Finding a crystal with a given elastic constant C13 among crystals that contain sodium

The target is an elastic constant C13 of 110.8 GPa, with a tolerance of 3.0 GPa. There are 13 crystals that contain sodium to choose from. We calculate them one at a time, with MACE-MPA-0 in MACE 0.3.16.

Here is a table of the formation energy for all candidates. The values come from earlier calculations.

| candidate | structure | formation energy (eV/atom) |
|---|---|---|
| Na2LiSbO4 | P-6m2 | −1.4597 |
| Na2MgSi2O6 | R-3 | −2.4600 |
| NaGaSi | P4/nmm | −0.0350 |
| NaCrS2 | R-3m | −0.9420 |
| NaAgO | R3m | −0.6516 |
| KNaAu2 | P4/mmm | −0.2771 |
| Na2Li2Ta3NbO12 | R3 | −2.7704 |
| Na4MgAu | I422 | −0.1343 |
| Na5AuSb2 | R-3m | −0.4489 |
| Na5Au3O4 | I4/mmm | −0.9707 |
| NaNb2BiO6 | P4mm | −2.1818 |
| Na4ZnAsP | R3m | −0.4042 |
| NaLaHf2O6 | P4/mmm | −3.4201 |

Earlier results for crystals that contain sodium show a trend. Those with a higher formation energy mostly have a lower elastic constant C13. We use this to guide our choice.

Let us begin with NaCrS2. Its elastic constant C13 is 33.0 GPa. The result is below what we want. We turn to NaLaHf2O6, which has a lower formation energy of −3.4201 eV/atom. Its calculation gives 108.8 GPa. Here we have found the crystal we were looking for. No more candidates need checking.